**Matching a desired effective electron mass across crystals that contain silicon**

Which of 11 crystals that contain silicon has an effective electron mass of 0.54 mₑ, within 0.04 mₑ? The effective electron mass is determined for one candidate at a time with CP2K 2026.2 using PBEsol. Structural relaxation preceded the calculations and was performed with r2SCAN. For each of the candidates, the minimum direct gap has already been calculated in earlier work, and these values are collected in the table below.

```
candidate    structure  minimum direct gap (eV)
Mg2SiGeO6           Cc                      3.8
Hf2SiGeO8          I-4                      4.7
Hf2SiGeO8         Imm2                      2.5
ZrSi2GeO8           Cm                      4.1
CdCu2SiSeS3         Cm                      0.7
ZrHfSi2O8           Cm                      4.4
Si2SnO6           C222                      3.4
Zr3SiO8           Pmmm                      1.4
Zn2SiSnO6       P2_1/c                      2.1
Si3Ge3N8           P-6                      3.3
Zn2SiSnO6           R3                      2.1
```

Among crystals that contain silicon, earlier results indicate that a larger minimum direct gap mostly goes together with a larger effective electron mass, which served as a guide in selecting the next candidate. The search starts with Hf2SiGeO8 (I-4), for which the calculation gives 1.21 mₑ. As the result exceeds the target, the search turns to a crystal with a smaller minimum direct gap, namely Si3Ge3N8 (3.3 eV), and obtains 0.37 mₑ. A straight line through the last two results puts the target at a minimum direct gap of about 3.6 eV. Of the remaining candidates, Mg2SiGeO6 comes nearest with 3.8 eV, and it gives 0.43 mₑ. Joining the last two results by a straight line suggests a minimum direct gap near 4.7 eV. The nearest remaining candidate is ZrHfSi2O8, with 4.4 eV, for which the result is 2.00 mₑ. Drawing a straight line through the two most recent results places the target at a minimum direct gap of roughly 3.8 eV, which leads to ZrSi2GeO8 (4.1 eV) and a result of 0.55 mₑ. After five runs, ZrSi2GeO8 is found to meet the target, with 0.55 mₑ.